Using r2SCAN in the unnamed plane-wave code, I calculate the Drude plasma energy of 12 crystals that contain molybdenum one by one until one comes to 7.723 eV, within 0.200 eV.

For each candidate, the volume per atom is known from earlier work, and I collect the values in the following table.

```
candidate          volume per atom (Å³)
ZrMoC2 (P-6m2)                    11.40
TiMo (P2_1/m)                     15.94
MoSi2 (I4/mmm)                    13.36
AlRu3Mo2 (P4/mmm)                 14.16
HfTaMoC3 (Imm2)                   11.25
TaWMo (I4mm)                      16.39
NbRuMo2 (F-43m)                   15.66
Ti2Mo3 (R-3m)                     15.72
NbMo (P2_1/m)                     16.68
NbMoSi (P3m1)                     16.59
WMoC2 (Pmm2)                      10.38
Ti2NbMoN2 (Imm2)                  12.75
```

I choose the candidates using a trend from earlier results: among crystals that contain molybdenum, the Drude plasma energy is mostly higher where the volume per atom is larger. The first candidate is NbRuMo2, and its Drude plasma energy comes out as 5.103 eV. I need a higher value, so I go to a crystal with a larger volume per atom. For NbMoSi, with 16.59 Å³, I get 6.077 eV. Too low. The next candidate should have a larger volume per atom, so I pick NbMo (16.68 Å³), which gives 7.827 eV. With this result I have found the crystal I was looking for.